We determine the thickness of a film with (101) faces at which the band gap of SrAlGaSe4 (P4/nbm) reaches 2.32 eV to within 0.02 eV, using r2SCAN calculations in the unnamed plane-wave code. No settings other than 4.8, 7.2, 9.6 and 12 Å were included in the calculations.

The first calculation, at 7.2 Å, gives 2.45 eV.

The value is too high. Since one run alone does not show which way to proceed, a further run is made at 4.8 Å, which yields 2.77 eV.

The direction of the last step was incorrect. Reversing to 12 Å gives 2.32 eV.

Agreement with 2.32 eV is thus achieved within the tolerance, concluding the search after three runs.